Our target is a mean nearest-neighbour distance of 2.1639 Å for MgO (rock salt), within 0.0030 Å. We vary the biaxial strain in the (111) plane and calculate each setting with PBE in Quantum ESPRESSO. The answer has to come from a fixed set of settings, because runs are possible only at 0, +1.5, +3 and +4.5 %.

At 0 %, our first run yields 2.1279 Å. The last value is too low, and stretching a crystal usually moves its atoms apart. So we step to +3 %, where the calculation returns 2.1638 Å. That value lies close enough to the target, 2.1639 Å, and we stop after two runs.